The question here is at which biaxial strain in the (110) plane the density of K2NaScF6 (P4/mmm) reaches 2.704 g/cm³, within 0.006 g/cm³. We answer it with PET-OMat-S calculations in UPET. The available settings for this search are -0.8, 0, +0.8 and +1.6 %, so the answer has to be taken from these alone.

At 0 %, the starting point, the result is 2.684 g/cm³. Because stretching a crystal usually lowers its density, a result that is too low tells us which side of the range to try next. We therefore choose -0.8 % and obtain 2.715 g/cm³. Between -0.8 % and 0 % the result passes the target of 2.704 g/cm³, but neither of these neighbouring settings lands within the tolerance. The best available result is 2.715 g/cm³, from -0.8 %. Linear interpolation places the target at roughly -0.52 %.